The task was to identify which of 10 crystals that contain molybdenum has a band gap of 1.7 eV within 0.2 eV. The band gap was computed successively for individual candidates with HSE06@PBE in GPAW. All structures used here were relaxed beforehand with r2SCAN. For all candidates, the mean atomic mass is known in advance, as listed below.

| candidate | structure | mean atomic mass (u) |
|---|---|---|
| WMoO6 | Cmm2 | 47 |
| LiMoBiO6 | Imma | 45 |
| Rb4MoS4 | P-43m | 63 |
| W3MoO12 | P4/mmm | 52 |
| Na4WMoO8 | F-43m | 36 |
| KAlMo2O8 | P-3m1 | 32 |
| SrMoS4 | I4_1/a | 52 |
| NaMoO3F | P2_1/m | 31 |
| BaSrCaMoO6 | F-43m | 46 |
| BaMoO4 | I4_1/a | 50 |

Earlier results for crystals that contain molybdenum show that those with a higher mean atomic mass mostly have a smaller band gap. This trend was used to guide the choice among the candidates.

We began with NaMoO3F, for which the band gap is 5.1 eV. The value lies above the target. The next candidate, BaMoO4, has a higher mean atomic mass of 50 u and gives 5.9 eV. The value for BaMoO4 departs further from the target, against the expected trend, so the mean atomic mass evidently does not determine the outcome alone. Since the result is too high, Rb4MoS4, whose mean atomic mass is higher at 63 u, was calculated next, giving 1.4 eV. As the result falls short of the target, we turned to a crystal with a lower mean atomic mass, namely W3MoO12 (52 u), which yields 1.8 eV. With the tolerance met, this crystal is identified as the one sought.